Among 9 crystals that contain bismuth, one with a minimum direct gap of 3.287 eV, within 0.090 eV, is wanted. The calculations are done with TASK in GPAW 26.7.0, candidate by candidate. The crystal structures were relaxed beforehand with HSE06, a different method from the one used for these calculations.

For every candidate, the mean atomic mass is already known. It is given in the following table.

| candidate | structure | mean atomic mass (u) |
|---|---|---|
| NbBiO4 | P2/c | 60.98 |
| BiVO4 | I4_1/amd | 53.99 |
| CuBiS2 | I-42d | 84.16 |
| Ba2TaBiO6 | R-3 | 76.06 |
| Ge2Bi2Te5 | Cm | 133.47 |
| Ba4BiPSe | I4mm | 124.03 |
| Cs2AgBiBr6 | Fm-3m | 106.21 |
| Ba4BiPS | I4mm | 117.33 |
| Ba4BiPO | I4mm | 115.04 |

The choice of candidate is guided by earlier results for crystals that contain bismuth, in which a higher mean atomic mass mostly came with a smaller minimum direct gap.

For NbBiO4, the first candidate, the calculated minimum direct gap is 2.943 eV. The value lies below the target. We therefore choose a crystal with a lower mean atomic mass, namely BiVO4 (53.99 u), which gives 3.233 eV. Since this is close enough to 3.287 eV, we have found the crystal and stop here after two runs.